We have 8 crystals of space group I2_12_12_1 that contain tin and want the one whose Young's modulus is 75.1 GPa, give or take 2.0 GPa. Using PET-OMat-S in UPET, we compute the Young's modulus candidate by candidate. The table lists the formation energy of each candidate, as known from earlier calculations.

```json
[
  {"candidate": "MgSnSbP", "formation energy (eV/atom)": -0.19},
  {"candidate": "SiSn", "formation energy (eV/atom)": 0.14},
  {"candidate": "ZnSnTeC", "formation energy (eV/atom)": 0.44},
  {"candidate": "SiGeSn2", "formation energy (eV/atom)": 0.09},
  {"candidate": "MgSnBiP", "formation energy (eV/atom)": -0.11},
  {"candidate": "GeSn2Pb", "formation energy (eV/atom)": 0.13},
  {"candidate": "GeSn2C", "formation energy (eV/atom)": 0.57},
  {"candidate": "MgSnAsP", "formation energy (eV/atom)": -0.31}
]
```

Earlier results for crystals of space group I2_12_12_1 that contain tin show that those with a higher formation energy mostly have a higher Young's modulus. We use this to guide the choice.

Our first calculation, for SiSn, gives 82.7 GPa.

The value is too high. Going to a lower formation energy, the next candidate is SiGeSn2 at 0.09 eV/atom, giving 76.0 GPa.

So this is the crystal we wanted, and the search ends here.